**A search among crystals that contain fluorine for a given minimum direct gap**

Which of 12 crystals that contain fluorine has a minimum direct gap of 12.7 eV, within 0.3 eV? The minimum direct gap is calculated for one candidate at a time with G0W0@PBE in VASP. All calculations start from structures relaxed with PBE. Known beforehand is the mean atomic mass of every candidate:

| candidate | structure | mean atomic mass (u) |
|---|---|---|
| CsAgF2 | P4/mmm | 69.7 |
| CsRbClF | P4mm | 68.2 |
| LaOF | R-3m | 58.0 |
| KPbCO3F | P-6m2 | 46.5 |
| BaBrF | P4/nmm | 78.7 |
| BeF2 | P6_222 | 15.7 |
| Rb2GeF6 | P-3m1 | 39.7 |
| CsNaF2 | P4/mmm | 48.5 |
| CaF2 | fluorite | 26.0 |
| CaF2 | rutile | 26.0 |
| AlF3 | ReO3 type | 21.0 |
| KCdF3 | cubic perovskite | 41.7 |

Earlier results for crystals that contain fluorine show that a higher mean atomic mass mostly goes with a smaller minimum direct gap. This guides the choice among the candidates.

The search starts with CaF2 (fluorite), whose minimum direct gap is 10.6 eV.

Since this falls short of the target, the search moves to a lower mean atomic mass. BeF2 has 15.7 u and gives 12.7 eV.

Its value meets the target of 12.7 eV. This is the crystal that was looked for.